Which of 8 crystals of four elements has an effective electron mass of 0.582 mₑ, within 0.020 mₑ? The effective electron mass is calculated for one candidate at a time, with r2SCAN+rVV10 in the unnamed code. All calculations were performed on structures previously relaxed with PBEsol. The minimum direct gap of each candidate, known from earlier calculations, is listed in the following table.

```
candidate,minimum direct gap (eV)
BaHfIn2O6 (P4/mmm),2.19
AlIn4As2P3 (R3m),0.87
TaNbAl2O8 (Cm),4.37
Mg2ZnHgS4 (Cm),1.80
La2ScAlO6 (P4/mmm),3.39
Ge2PbTe2Se (P1),0.78
Y2AlGaO6 (R3),5.76
AlInCu2O4 (P-3m1),1.78
```

The choice was guided by earlier results for crystals of four elements, in which the effective electron mass is mostly larger where the minimum direct gap is larger.

First, Ge2PbTe2Se is calculated, giving an effective electron mass of 0.283 mₑ.

Since the value is too low, a candidate with a larger minimum direct gap is chosen. Mg2ZnHgS4 (1.80 eV) gives 0.406 mₑ.

The straight line through the two latest results indicates a minimum direct gap of about 3.26 eV. Among those left, La2ScAlO6, at 3.39 eV, is nearest. It yields 0.587 mₑ.

The target of 0.582 mₑ is matched within the tolerance by this crystal, and the search was closed after three runs.